The aim was to find the biaxial strain in the (001) plane for which the band gap of GaInP2 (P-4m2) equals 0.842 eV to within 0.005 eV. To this end, PBEsol calculations were run with VASP 6.6.1. The accessible settings are restricted to 0, +0.8, +1.6 and +2.4 %, and no runs are possible at any other value.

The first run, at 0 %, gave 0.906 eV.

A value above the target was obtained in the first run, which used a setting at one end of the range. The search is therefore continued on the one remaining side, with +0.8 %. The result is 0.875 eV.

The last two results, joined by a straight line, place the target at about +1.65 %. At +1.6 %, the nearest setting available, 0.840 eV was obtained.

This lies within the tolerance, and the search is ended.